Goal of this workflow: among 11 crystals of space group R3m, find one whose band gap is within 0.1 eV of 2.0 eV. The candidates are calculated one at a time in VASP at the HSE06+D3(BJ) level. The structures used here were relaxed beforehand with PBEsol.

We already have the mean atomic mass of all candidates. Here it is:

| candidate | mean atomic mass (u) |
|---|---|
| Li2Ag2BrCl3 | 52.0 |
| AlGa3As2P2 | 56.0 |
| Zn4CdS5 | 53.4 |
| Ga4SbAs2P | 72.7 |
| AlInAs2 | 72.9 |
| In2CS | 68.4 |
| GaAlSb2 | 85.1 |
| Cs3Rb5O4 | 74.2 |
| GaAl3As4 | 56.3 |
| Sb2CS | 71.9 |
| GaInSb2 | 107.0 |

In earlier results for crystals of space group R3m, the band gap was mostly smaller where the mean atomic mass was higher. We use that to pick the next candidate.

For Cs3Rb5O4, the first candidate, we get 1.5 eV. Below target. Going to a lower mean atomic mass, we calculate In2CS (68.4 u) and get 0.4 eV. The result for In2CS moved away from the target, against the rule of thumb, so mean atomic mass is clearly not the only thing that matters. Since we fell short, the next choice is Li2Ag2BrCl3, with a lower mean atomic mass of 52.0 u. Its result is 4.0 eV. Drawing a straight line through the two latest results, we expect the target near a mean atomic mass of 61.1 u. The closest remaining candidate is GaAl3As4 (56.3 u), which gives 2.1 eV. Since the value is within the tolerance, this is the crystal the search was meant to find.